### A crystal with a chosen longitudinal speed of sound among crystals of three elements

Among 12 crystals of three elements, which one has a longitudinal speed of sound of 2.9 km/s to within 0.1 km/s? I find out by calculating candidates one by one with PET-MAD-S 1.6, in UPET 0.3.1.

Each candidate's mean atomic mass is given below. These values are known before the search starts.

| candidate | mean atomic mass (u) |
|---|---|
| Sr3PbF8 (C2/m) | 51.84 |
| Al3GaSb4 (Pm) | 79.71 |
| LaAg3B2 (P6/mmm) | 80.69 |
| NaCu3S2 (C2/m) | 46.29 |
| HfNbN2 (Pmm2) | 74.85 |
| ZnPb3Te4 (Cmmm) | 149.67 |
| CdAg2Au (P-3m1) | 131.28 |
| InAlSb2 (R3m) | 96.33 |
| Rb2PtI6 (Fm-3m) | 125.27 |
| Ta6C2N (P312) | 124.86 |
| InB2P3 (R3) | 38.23 |
| Zr2Hf3N5 (C2/m) | 78.80 |

In earlier results for crystals of three elements, crystals with a higher mean atomic mass mostly had a lower longitudinal speed of sound. I rely on this when picking the next candidate. For InAlSb2, the first candidate, the result is 3.9 km/s. That is too high, so I turn to a crystal with a higher mean atomic mass: Ta6C2N, whose mean atomic mass is 124.86 u. It gives 5.3 km/s. This goes against the rule: Ta6C2N lies further from the target than before. So mean atomic mass alone does not settle the matter, and I continue. Since the result lies above the target, I choose a candidate with a higher mean atomic mass. It is ZnPb3Te4 (149.67 u), and the result is 2.9 km/s. This crystal fits 2.9 km/s, and it ends the search after three runs.